Determination of the strain along [001] under uniaxial stress at which TaNb3As2P2 (Pmm2) attains a target volume per atom

To locate the strain along [001] under uniaxial stress giving a volume per atom of 16.536 Å³ (within 0.010 Å³) for TaNb3As2P2 (Pmm2), a series of AM05 calculations was run in SIESTA 5.4.2. The grid of settings comprised -1.2, 0, +1.2 and +2.4 % only.

At -1.2 %, the initial calculation yielded 16.259 Å³. Because stretching a crystal usually gives it more volume, and the result up to that point was too low, +1.2 % was chosen next. It gave 16.441 Å³.

According to a linear estimate based on the last two runs, the target lay at about +2.5 %. The next run was therefore made at +2.4 %, giving 16.530 Å³. This agreed with the target of 16.536 Å³ within the tolerance, and no more runs were needed after three runs.